Runs with MACE-MPA-0 in MACE 0.3.16 were carried out on Mg3ZnO4 (Cmmm) to find the biaxial strain in the (001) plane that gives a volume per atom of 9.598 Å³, within 0.030 Å³. The runs are limited to -1.2, 0, +1.2 and +2.4 %, and no other settings can be calculated.

A first run was made at 0 %, giving 9.759 Å³.

The result so far is too high. Given that stretching a crystal usually gives it more volume, the appropriate next setting is -1.2 %, and the value obtained with it is 9.591 Å³. As the target is reached within the tolerance, the search is stopped. Two runs were made in all.